## The minimum direct gap of crystals of space group P-62m and a search for a target value

Which of 10 crystals of space group P-62m has a minimum direct gap of 0.4 eV, within 0.1 eV? I calculate the minimum direct gap with LDA in GPAW 26.7.0, one candidate at a time.

I start from the volume per atom of each candidate, known from earlier calculations:

```
candidate  volume per atom (Å³)
NaSrP                    23.844
BaLiP                    24.360
Mg2SnF6                  12.885
CaLiP                    18.263
BaNaP                    26.730
K5SCl3                   38.437
SrLiP                    21.107
K5TeCl3                  42.334
NaCaP                    21.339
K5SeCl3                  39.842
```

I choose the next candidate using a trend from earlier results: in crystals of space group P-62m, a larger volume per atom mostly comes with a smaller minimum direct gap. The first candidate is NaSrP. Its minimum direct gap comes out as 1.2 eV. To bring the value down, I go to a crystal with a larger volume per atom: BaNaP (26.730 Å³). It gives 0.7 eV. That is too high, so I turn to a crystal with a larger volume per atom: K5SCl3, whose volume per atom is 38.437 Å³. It gives 0.7 eV. The result lies above the target. Next I take K5TeCl3, with a larger volume per atom of 42.334 Å³, and obtain 0.4 eV. That matches the target of 0.4 eV, and I stop after four runs.